Target: an effective hole mass of 4.4 mₑ, within 0.1 mₑ. Candidates: 8 crystals of four elements. Method: PBE in VASP 6.6.1, one candidate at a time.

For each candidate, the minimum direct gap is known from earlier calculations. The table shows these values.

| candidate | minimum direct gap (eV) |
|---|---|
| Mg6TeSe2S3 (P3m1) | 1.4 |
| Al2InB3N6 (P3m1) | 0.7 |
| Ga3In2AsP4 (Imm2) | 0.6 |
| LaLu2SbO6 (R32) | 1.1 |
| BaMgC2O6 (R-3c) | 4.5 |
| Al2B2AsP3 (Amm2) | 0.4 |
| ScGa2InO6 (P-3m1) | 2.1 |
| ScAl4InN6 (Cm) | 2.8 |

Among crystals of four elements, a larger minimum direct gap mostly goes with a larger effective hole mass. Earlier results show this, and the search uses it.

Candidate 1 is Al2InB3N6, with a result of 0.9 mₑ. Too low. We pick a candidate with a larger minimum direct gap, BaMgC2O6 (4.5 eV). The result is 4.4 mₑ. This is the one that was looked for. The search stops after two runs.